Our target is a mean nearest-neighbour distance of 2.69 Å for NbW2Mo (Imm2), with a tolerance of 0.01 Å. The setting we vary is the shear strain between [001] and [100], and each run uses PBE in CP2K. Runs are limited to 0, +1.8, +3.6 and +5.4 %, and no other setting can be chosen.

Our first setting is 0 %. The result is 2.76 Å. With the first result too high and the first setting already at the edge of the range, there is only one direction left to search. Running +1.8 % next gives 2.74 Å.

Drawing a straight line through the last two results, we expect the target near +6.3 %. We run the closest available setting, +5.4 %, and get 2.69 Å. With that, the target is reached within the tolerance and the workflow stops.